# The minimum direct gap of Zn2CdHgS4 (P3m1) as a function of biaxial strain in the (0001) plane: locating the target

For Zn2CdHgS4 (P3m1), we are looking for the biaxial strain in the (0001) plane that gives a minimum direct gap of 0.63 eV within 0.01 eV. Each run is a PBE calculation in GPAW with local orbitals. We can carry out the calculations at -3, -2, -1 and 0 %, and at no other settings.

We started at -2 % and got 0.60 eV. Since the value is too low and one run can't show the direction, we checked -3 % as well, which gives 0.56 eV. A linear estimate from the last two runs points to about -1.2 %. The nearest available setting is -1 %, and it gives 0.63 eV. This is close enough to the target of 0.63 eV, and we stop after three runs.